**Screening crystals that contain sulfur for a chosen density**

Which of 11 crystals that contain sulfur has a density of 3.384 g/cm³, within 0.100 g/cm³? I calculated the density with r2SCAN+D3(BJ) in GPAW 26.7.0, one candidate at a time. The mean atomic mass of each candidate is already known and is listed below.

| candidate | structure | mean atomic mass (u) |
|---|---|---|
| ZrTiSeS3 | P3m1 | 52.4 |
| MgCd3Se2S2 | Cmm2 | 72.9 |
| WSnSe2S2 | P3m1 | 87.4 |
| As2S3 | P2_1/c | 49.2 |
| GeS2 | P4_2/nmc | 45.6 |
| TiSeS | P6_3mc | 53.0 |
| HfMoS4 | Cm | 67.1 |
| GeSnSe3S | P3m1 | 76.7 |
| TaWS4 | P-3m1 | 82.2 |
| NbReSe2S2 | P-6m2 | 83.5 |
| NbW2MoS8 | Pmm2 | 67.8 |

I relied on a trend seen in earlier results for crystals that contain sulfur: where the mean atomic mass is higher, the density is mostly higher as well.

1. My first calculation was for TaWS4. The result is 7.302 g/cm³.
2. That is too high, so I turned next to a crystal with a lower mean atomic mass: As2S3, whose mean atomic mass is 49.2 u. It gives 3.497 g/cm³.
3. A straight line through the last two results puts the target at a mean atomic mass of about 48.2 u. Of the remaining candidates, GeS2 comes closest (45.6 u), and it gives 3.422 g/cm³.

This crystal meets the target of 3.384 g/cm³, and I ended the search here.